Among 11 crystals of space group Pnnm, we seek one whose shear modulus is 27.1 GPa, within 2.0 GPa. Calculations with MACE-MPA-0 in MACE 0.3.16 check the candidates one at a time.

Past calculations have worked out the mean nearest-neighbour distance for each of these crystals. The table below collects them.

```
candidate  mean nearest-neighbour distance (Å)
CuPdSn2                                 2.6923
LaAuO2                                  2.1314
Co2C                                    1.8888
InSe                                    2.6655
InTe                                    2.8750
MgNb2S4                                 2.4886
MgSi2B2                                 2.1062
MgGe2B2                                 2.1550
CuPtSn2                                 2.6753
Mg3B2Se6                                2.1743
CoPdSn2                                 2.6442
```

Earlier results for crystals of space group Pnnm show a pattern. Those with a larger mean nearest-neighbour distance mostly have a lower shear modulus. This guides the choice of the next candidate.

The first candidate is MgNb2S4. Its shear modulus comes out at 56.2 GPa. Too high. InTe has a larger mean nearest-neighbour distance, namely 2.8750 Å, so it comes next. It gives 10.0 GPa. A linear estimate points to a mean nearest-neighbour distance near 2.7320 Å. The nearest remaining candidate is CuPdSn2, with 2.6923 Å. Its result is 25.4 GPa. This crystal is the one that was sought, and the search stops.